We want to find the biaxial strain in the (001) plane at which Al3GaAsP3 (Cm) has a density of 3.226 g/cm³, give or take 0.006 g/cm³. To find it, we run PET-MAD-S 1.6+D3(BJ) calculations in UPET 0.3.1. The available settings are limited to -1, 0, +1 and +2 %.

At 0 %, the first calculation yields 3.190 g/cm³. Our current value is too low, and stretching a crystal usually lowers its density. The search therefore moves to -1 %, which gives 3.229 g/cm³. This is close enough to the target, and no further runs are needed.